# Tuning the density of InF3 (ReO3 type) by biaxial strain in the (110) plane

Runs with MACE-MPA-0+D3(BJ) in MACE are used to find the biaxial strain in the (110) plane at which InF3 (ReO3 type) reaches a density of 3.99 g/cm³. A deviation of up to 0.01 g/cm³ is accepted. The runs are limited to -3, -2, -1 and 0 %.

We start at -2 %. The result is 3.95 g/cm³. So far the result is too low. Since stretching a crystal usually lowers its density, the next run uses -3 %. The result is 3.99 g/cm³. The tolerance is met, so the search ends. It took two runs in total.